At what pressure does Sb (R-3m) reach a density of 6.992 g/cm³, within 0.050 g/cm³? To find out, I run calculations with PBE in VASP. For reference, the settings that can be run are 0, 2, 4, 6 and 8 GPa. Values in between cannot be computed directly.

The run at 0 GPa comes out at 6.363 g/cm³. So far the result is too low. It is known that pressure raises the density. That points to 4 GPa as the next setting, and it gives 6.987 g/cm³. With this result inside the tolerance, the search is complete after two runs.